Target: a volume per atom of 13.2 Å³, within 0.4 Å³. Candidates: 11 crystals of space group C2/m that contain gallium. Each is calculated with PBE in the unnamed code, one at a time.

Known values of the mean atomic mass for all candidates:

| candidate | mean atomic mass (u) |
|---|---|
| Al3Ga2 | 44.08 |
| Ga4Ni3 | 65.00 |
| GaInP2 | 61.62 |
| GaBSb2 | 81.01 |
| Al5GaAs6 | 54.51 |
| Li3Al2GaO6 | 20.04 |
| Sc7GaN8 | 31.03 |
| Mn5Al2Ga3 | 53.78 |
| MnGa2FeF10 | 31.44 |
| ScAl3Ga2N6 | 29.12 |
| AlGaO3 | 28.94 |

In earlier results for crystals of space group C2/m that contain gallium, mean atomic mass and volume per atom mostly rise together. We pick candidates with this in mind. A first calculation on GaBSb2 gives 20.3 Å³. Too high. Next is Al3Ga2, whose mean atomic mass is lower at 44.08 u. The result is 17.2 Å³. To bring the value down, a crystal with a lower mean atomic mass is chosen. This is AlGaO3 (28.94 u), which gives 10.4 Å³. A straight line through the last two results puts the target at a mean atomic mass of about 35.17 u. Of those left, MnGa2FeF10 is nearest, with 31.44 u. It gives 13.5 Å³. That is within the tolerance, so this crystal is the one sought. The search took four runs.